Our target is a band gap of 0.913 eV for HgCdTe2 (P3m1), within 0.050 eV, and the setting to vary is the thickness of a film with (11-20) faces. Each run is a PBE calculation in GPAW. The choice is limited, as the calculations can be carried out only at 4.7, 7, 9.4 and 11.7 Å.

The first run, at 7 Å, gives 1.385 eV.
This is above the target, but one run alone cannot say in which direction to move. A second run at 4.7 Å gives 1.872 eV.
That was the wrong direction, so the next run is on the other side, at 11.7 Å, and gives 0.922 eV.
This falls within the tolerance of the target, and the search ends after three runs.

Below, the runs are listed one by one, in the same order as they were performed.

| thickness (Å) | band gap (eV) |
|---|---|
| 7 | 1.385 |
| 4.7 | 1.872 |
| 11.7 | 0.922 |